Calculations with GFN1-xTB in tblite are used to identify the pressure that brings the volume per atom of TiN (rock salt) to 8.95 Å³, within 0.01 Å³. For this purpose, computations are limited to the values 0, 1.5, 3, 4.5 and 6 GPa.

The search begins at 0 GPa, where the result is 9.17 Å³. The result so far is too high. The relation that pressure lowers the volume per atom determines the side on which the search continues, and the calculation at 3 GPa yields 9.05 Å³. According to a linear estimate from the last two runs, the target lies at about 5.5 GPa. The calculation is carried out at 6 GPa, the nearest available setting, and produces 8.95 Å³. This value lies within the tolerance, and the search concludes.